# Progress on adjusting thickness of a film with (11-20) faces to bring the band gap of AlBN2 (P3m1) to a target value

The question for AlBN2 (P3m1) is at which thickness of a film with (11-20) faces its band gap reaches 3.43 eV, within 0.03 eV. We answer it with HSE06 calculations in VASP 6.6.1. Before these calculations, the structures had already been relaxed with PBEsol. The setup allows runs at 4.3, 5.7, 7.1 and 8.6 Å only, and nothing in between.

At 7.1 Å, the starting point, the result is 3.57 eV. That is too high, and one run does not tell us which way to go, so we made a second run at 8.6 Å. It gives 3.80 eV. The value moved the wrong way, so the next setting is 4.3 Å, on the other side, with a result of 3.10 eV. We now know the target falls between 4.3 Å and 7.1 Å. The run at 5.7 Å, inside that range, gives 3.45 eV. This result is inside the tolerance, so the search is complete.